Worked example: searching crystals that contain lead for a given minimum direct gap

Problem: which of 15 crystals that contain lead has a minimum direct gap of 2.756 eV, within 0.090 eV? The minimum direct gap is calculated for one candidate at a time with r2SCAN in VASP 6.6.1. Structural relaxation was not part of these runs: it had been done before with PBEsol. For every candidate, the mean atomic mass is known in advance:

| candidate | structure | mean atomic mass (u) |
|---|---|---|
| Cs2PbS3 | Cmcm | 94.87 |
| BaTi2PbO6 | Amm2 | 53.63 |
| CaTi2PbO6 | Pmm2 | 43.90 |
| ZrHfPb2O6 | Pmm2 | 78.01 |
| SrTiSnPbO6 | Pmmm | 55.74 |
| ZrTiSnPbO6 | Imm2 | 56.10 |
| NbAlPb2O6 | Pmm2 | 63.03 |
| ZrGePb2N4 | Cm | 79.29 |
| Cd3Pb2SeS4 | Imm2 | 95.88 |
| ZrTiPb2O6 | I4mm | 64.95 |
| SrPbO2 | Pma2 | 81.70 |
| LiPbBO4 | I-4 | 41.28 |
| MgZnPb3Te5 | Cm | 134.93 |
| HfPbO3 | I4/m | 86.74 |
| Pb2TeSe | R-3m | 155.24 |

Here we rely on earlier results for crystals that contain lead, in which a higher mean atomic mass mostly goes together with a smaller minimum direct gap.

A first calculation on Cd3Pb2SeS4 returns 1.478 eV. As the value falls short of the target, the next candidate should have a lower mean atomic mass. This is BaTi2PbO6, at 53.63 u, which gives 2.825 eV. With this crystal the search ends after two runs.